Search among crystals that contain gallium for a crystal with a set effective hole mass

Among 11 crystals that contain gallium, a crystal with an effective hole mass of 0.646 mₑ, within 0.020 mₑ, is sought. Candidates are calculated one after the other with LDA in CP2K.

Earlier calculations provide the minimum direct gap of every candidate, as shown below.

| candidate | minimum direct gap (eV) |
|---|---|
| Sc2AlGaN4 (C2/m) | 1.557 |
| Ga5AsP4 (Imm2) | 1.418 |
| GaN (zinc blende) | 1.816 |
| GaIn4BP6 (Cm) | 0.420 |
| AlGa2BN4 (R3m) | 3.094 |
| AlGa2As3 (I-4m2) | 0.874 |
| ScGaN2 (P3m1) | 2.377 |
| AgGaS2 (I-42d) | 0.812 |
| Al3Ga5As5P3 (P3m1) | 0.855 |
| GaBS2 (P-6m2) | 2.237 |
| AlGa2P3 (Imm2) | 1.872 |

Earlier results for crystals that contain gallium show that those with a larger minimum direct gap mostly have a larger effective hole mass. This trend is used to guide the choice of candidates.

1. A first calculation was made for ScGaN2, giving 2.213 mₑ.
2. The last result lies above the target, which points to a crystal with a smaller minimum direct gap. GaIn4BP6, at 0.420 eV, produces 0.130 mₑ.
3. A linear estimate from the last two results places the target near a minimum direct gap of 0.905 eV. The closest remaining candidate is AlGa2As3, at 0.874 eV, for which 0.128 mₑ was obtained.
4. The result for AlGa2As3 moved away from the target, against the rule of thumb, so the minimum direct gap is evidently not all that counts. The search was continued. Since the result was too low, Sc2AlGaN4 was chosen next for its larger minimum direct gap of 1.557 eV. A value of 0.633 mₑ was obtained.

The result matches the target, 0.646 mₑ, and this crystal is accepted. The search is completed after four runs.